Which pressure gives YNbCS (R3m) a Fermi velocity of 3.313 ×10⁵ m/s, within 0.010 ×10⁵ m/s? Runs with r2SCAN in VASP settle it. The available settings are 0, 1.5, 3 and 6 GPa, and no others can be run.

Starting at 6 GPa gives 3.428 ×10⁵ m/s. Starting at the extreme setting left a value that is too high. Every remaining setting lies on one side. The next run uses 3 GPa and gives 3.311 ×10⁵ m/s. Close enough to the target. Search finished after two runs. Between the runs, the target of 3.313 ×10⁵ m/s lies at about 3.05 GPa.